Among 12 films that contain sodium, one is sought whose ionisation energy equals 6.1 eV within 0.1 eV. The candidates are calculated one after the other with LDA in VASP 6.6.1. The geometries used here come from a relaxation carried out beforehand with PBEsol.

Earlier calculations provide the band gap for every candidate, as shown below.

```
candidate,crystal structure,film,band gap (eV)
Na3Bi(10-10),P6_3/mmc,4.7 Å,0.20
NaLaO2(11-20),R-3m,7.3 Å,2.46
NaBiS2(11-20),R-3m,6.0 Å,0.45
NaTaO3(11-20),R3c,11.0 Å,2.95
NaLi5P2(11-20),P3m1,10.8 Å,1.14
NaScO2(11-20),R-3m,9.4 Å,3.13
NaVO3(001),C2/c,11.1 Å,2.90
Na2SO4(010),Fddd,12.2 Å,4.28
Na4SnS4(001),P-42_1c,10.4 Å,1.98
NaPN2(110),I-42d,7.0 Å,2.85
NaInSe2(11-20),R-3m,7.9 Å,1.71
Na2CdSnTe4(100),I-42m,12.3 Å,0.74
```

The choice is guided by earlier results for films that contain sodium: where the band gap is larger, the ionisation energy is mostly higher as well.

The first candidate is NaVO3(001), whose ionisation energy comes out as 7.2 eV.

Since the value is too high, a candidate with a smaller band gap is chosen, namely Na4SnS4(001) (1.98 eV). The calculation gives 6.1 eV.

This crystal is therefore the one sought, and the search ends.